Finding the biaxial strain in the (0001) plane at which ZrHfCN (R3m) reaches a given density

Consider ZrHfCN (R3m). Calculations with MACE-MPA-0 in MACE are used to find the biaxial strain in the (0001) plane at which its density equals 10.24 g/cm³, to within 0.02 g/cm³. We are restricted to the settings -2.4, -1.6, -0.8 and 0 %, and no other runs can be performed.

At 0 %, the starting point, the result is 10.01 g/cm³. So far the value is too low. Since stretching a crystal usually lowers its density, the next setting should lie on the side that corrects this, and we therefore try -1.6 %, which gives 10.23 g/cm³. The result is within the tolerance of the target, so we stop here, having made two runs.